Out of 8 crystals of space group R-3m, we look for a crystal whose degree of spin polarisation near the Fermi level comes to 78.2 %, allowing 3.0 %. Its degree of spin polarisation near the Fermi level is computed candidate by candidate with r2SCAN in VASP. It should be kept in mind that the geometries come from a prior relaxation with PBEsol. The mean atomic mass is already known for every candidate, and the table below lists it.

```
candidate	mean atomic mass (u)
NiPd	82.56
Mn3Fe4	55.46
TlCuF4	57.32
Mn2PBr	55.19
Nb2FePt3	137.82
ZrCrN2	42.81
CoCu4Pt	84.70
Co3Ru4	83.01
```

Among crystals of space group R-3m, a higher mean atomic mass has mostly gone together with a lower degree of spin polarisation near the Fermi level in earlier results, and the search uses this to decide which candidate to try.

1. The first candidate is Co3Ru4, and its degree of spin polarisation near the Fermi level comes out as 12.7 %.
2. That result is too low, so a crystal with a lower mean atomic mass comes next: Mn2PBr, whose mean atomic mass is 55.19 u. It gives 23.9 %.
3. The result falls short of the target. We therefore choose ZrCrN2, with its lower mean atomic mass of 42.81 u, and the calculation gives 76.0 %.

This crystal is therefore the one the search was looking for.